### The biaxial strain in the (0001) plane at which AlIr (P3m1) reaches a chosen density

The aim of this search is to find the biaxial strain in the (0001) plane at which the density of AlIr (P3m1) reaches 12.60 g/cm³, within 0.02 g/cm³. The question is answered with MACE-MPA-0 calculations in MACE. Runs can be carried out only at -3, -2, -1 and 0 %, so the answer has to be found among these settings.

The first calculation, at −2 %, gives 12.92 g/cm³.

Stretching a crystal usually lowers its density, as is known from physics. With the current value too high, this fixes the side on which the next setting lies, and 0 % was therefore run. Its result was 12.61 g/cm³.

The value now agrees with the target of 12.60 g/cm³ within the tolerance, and the search is complete after two runs.